We looked for a crystal with a minimum direct gap of 4.45 eV, within 0.10 eV, among 11 crystals that contain bromine. Each candidate was calculated in turn with PBE in GPAW.

The table below lists the formation energy of the candidates, taken from earlier calculations.

| candidate | formation energy (eV/atom) |
|---|---|
| Cs2Cd2Br3Cl3 (P-6m2) | -1.456 |
| Li4Br3Cl (Pm-3m) | -1.669 |
| Cs5RbBr6 (P2/m) | -1.837 |
| Ag4Br3Cl (Pm-3m) | -0.397 |
| Li2CuBr2Cl (P3m1) | -1.170 |
| KTlBr2 (P-3m1) | -1.372 |
| Cs2LiSbBr6 (Amm2) | -1.370 |
| Y2MgP2Br2 (R3m) | -1.329 |
| Cs2YInBrCl5 (I4mm) | -1.944 |
| Li2Ag2BrCl3 (Pmm2) | -1.085 |
| RbPbIBr2 (P4/mmm) | -1.253 |

Earlier results for crystals that contain bromine had shown that those with a higher formation energy mostly had a smaller minimum direct gap, and this guided the choice.

A first calculation, for Li2Ag2BrCl3, gave a minimum direct gap of 2.46 eV. Since the result was too low, the search moved to Li4Br3Cl, a crystal with a lower formation energy of -1.669 eV/atom. Its value was 5.19 eV. A linear estimate from the last two results placed the target near a formation energy of -1.511 eV/atom. The closest remaining candidate was Cs2Cd2Br3Cl3, with -1.456 eV/atom, which gave 3.15 eV. The search concluded after three runs without identifying the crystal. The interval from -1.669 eV/atom to -1.456 eV/atom was where its formation energy should have fallen, as judged from the results and the rule that had directed the search. None of the untried candidates had a value in that range. The closest value recorded was 5.19 eV, belonging to Li4Br3Cl.